Which of these 13 crystals of four elements has a formation energy of -1.088 eV/atom, within 0.100 eV/atom? To find out, we calculate the formation energy candidate by candidate, with AM05 in SIESTA. Earlier calculations provide the mean nearest-neighbour distance of every candidate, which we collect here.

| candidate | mean nearest-neighbour distance (Å) |
|---|---|
| AlGa3As3N (Cm) | 2.204 |
| Y2Zr3Hf2Ti (Fmm2) | 3.079 |
| CsTl3Pb4Br12 (Pm) | 3.064 |
| YScAlN3 (P3m1) | 2.214 |
| NaBiTeSe (P3m1) | 2.907 |
| Co2Ni2Si3Ge (Pm) | 2.274 |
| Ba2ZrSnO6 (P4/mmm) | 2.257 |
| BaSr2Ti3O9 (P-3m1) | 2.119 |
| CsLiMoO4 (F-43m) | 2.035 |
| TlBiSeS (C2/m) | 2.963 |
| Al2RuBiO6 (R3) | 1.946 |
| NaLiNb2O6 (R3) | 1.966 |
| Rb2GaInSe4 (I-42m) | 2.738 |

In earlier results for crystals of four elements, crystals whose mean nearest-neighbour distance is larger mostly have a formation energy that is higher. This gives us a reasonable order in which to try the candidates.

For Al2RuBiO6, the first crystal we calculate, the formation energy is -1.844 eV/atom.

That lies below the target, so we look for a larger mean nearest-neighbour distance. The choice is Ba2ZrSnO6, whose mean nearest-neighbour distance is 2.257 Å, and the result is -2.851 eV/atom.

With Ba2ZrSnO6, the value moved away from the target rather than towards it. The mean nearest-neighbour distance alone does not settle the question, so the search continues. Since the value is too low, the next candidate should have a larger mean nearest-neighbour distance. We take TlBiSeS, with 2.963 Å, which gives -0.461 eV/atom.

The last two results give a linear estimate. The target should lie at a mean nearest-neighbour distance of about 2.778 Å. Among those left, Rb2GaInSe4 is closest at 2.738 Å. It yields -0.998 eV/atom.

Since this falls within the tolerance, this crystal is the answer, found after four runs.